Which of the crystals of two elements has the mean nearest-neighbour distance I want?

Here the task is to find, among 8 crystals of two elements, a crystal whose mean nearest-neighbour distance is 2.882 Å, with a tolerance of 0.020 Å. Each candidate is calculated separately with PET-OMat-S, running UPET. The table below lists the mean atomic mass of each candidate, which is already known.

| candidate | structure | mean atomic mass (u) |
|---|---|---|
| ZrW | Cmmm | 137.53 |
| ZrCu | WC type | 77.39 |
| In3Ru | P4_2/mnm | 111.38 |
| NbW3 | Cu3Au type | 161.11 |
| MnNi3 | P4/mmm | 57.75 |
| CrSe | NiAs type | 65.48 |
| Cr2S3 | R-3 | 40.03 |
| VN | NiAs type | 32.47 |

I rely on a pattern seen earlier for crystals of two elements: those with a higher mean atomic mass mostly show a larger mean nearest-neighbour distance.

Starting with MnNi3, I get 2.456 Å.

The value falls short, so I look for a higher mean atomic mass and pick ZrW, at 137.53 u. Its result is 2.883 Å.

That meets the target 2.882 Å within the tolerance, so the search ends with this crystal.